Search among crystals that contain tungsten for a target longitudinal speed of sound

The task is to find, among 9 crystals that contain tungsten, one with a longitudinal speed of sound of 7.8 km/s within 0.1 km/s. The longitudinal speed of sound is calculated with r2SCAN in the unnamed plane-wave code, candidate by candidate. The candidates and their known mean atomic masses are listed below.

| candidate | mean atomic mass (u) |
|---|---|
| Nb5WMo4 (P4/mmm) | 103.2 |
| NbWSi4 (P4/mmm) | 64.8 |
| Nb3W5 (R32) | 149.7 |
| VWSi4 (P4/mmm) | 57.9 |
| TaVRuW (F-43m) | 129.2 |
| WMo3O12 (Im-3m) | 41.5 |
| PtWGe2 (Heusler) | 131.0 |
| WMoSiGe3 (Cm) | 87.6 |
| TiAlW2 (P4/mmm) | 110.6 |

In earlier results for crystals that contain tungsten, the longitudinal speed of sound is mostly lower where the mean atomic mass is higher. This is used to pick candidates.

PtWGe2 comes first and gives 4.5 km/s.

Too low. We move to a lower mean atomic mass and take VWSi4 (57.9 u), which gives 7.8 km/s.

With the target, 7.8 km/s, met, this is the crystal sought. The search ends after two runs.